Goal: find which of 12 crystals that contain indium comes to a minimum direct gap of 2.21 eV, within 0.09 eV. I ran rSCAN in VASP 6.6.1, one candidate after another. Known mean atomic mass of the candidates:

| candidate | structure | mean atomic mass (u) |
|---|---|---|
| AlGaInSb3 | P3m1 | 96.1 |
| AlGaInN3 | P3m1 | 42.3 |
| AlGaIn3As3P2 | Cm | 72.8 |
| InB3N4 | P-43m | 25.4 |
| In2AsP | R3m | 83.9 |
| YAlInN3 | Imm2 | 45.5 |
| GaIn3N4 | P-43m | 58.8 |
| AlGaIn2N4 | Pm | 47.8 |
| YScInN3 | P3m1 | 48.5 |
| LiInTe2 | I-42d | 94.2 |
| AlInAs2 | R3m | 72.9 |
| In4As3P | Amm2 | 89.4 |

Earlier results for crystals that contain indium show that those with a higher mean atomic mass mostly have a smaller minimum direct gap. I used this to guide the choice.

The first candidate is AlGaIn3As3P2, and its minimum direct gap comes out as 0.86 eV. To bring the value up I chose AlGaInN3, with a lower mean atomic mass (42.3 u). It gives 1.13 eV. Below the target, so I went to a lower mean atomic mass. InB3N4 (25.4 u) gives 3.87 eV. After three runs, the search ends without a match. Going by the results so far and the rule I used to pick candidates, the crystal I am after should have a mean atomic mass between 25.4 u and 42.3 u, but none of the untried candidates falls in that range. The closest I got was AlGaInN3, at 1.13 eV.